Problem: at which biaxial strain in the (0001) plane does the density of GeSn2C (P6_3mc) reach 6.52 g/cm³, within 0.01 g/cm³? Calculations with LDA in CP2K 2026.2 answer this. The setting must be one of -1, 0, +1 and +2 %, as no other runs are possible.

Run one is made at 0 % and gives 6.43 g/cm³. Here the value is too low. It is known that stretching a crystal usually lowers its density, so -1 % is chosen next. The run gives 6.52 g/cm³. This is within the tolerance, so the search ends here.